The task is to find a pressure for MgZnTe2 (R3m). At that pressure, the density should be 4.79 g/cm³, within 0.01 g/cm³. Calculations with PBEsol in VASP 6.6.1 answer this. The settings at which a calculation may be performed are restricted to 0, 0.5, 1 and 1.5 GPa.

At 0 GPa, the first run yields 4.68 g/cm³. So far the result was too low. It is known that pressure raises the density. That pointed to 0.5 GPa as the next setting. The run gave 4.73 g/cm³.

A linear estimate puts the target near 1.10 GPa. The nearest setting available is 1 GPa. There the result is 4.79 g/cm³. The target is 4.79 g/cm³, and this is within the tolerance. We stop here.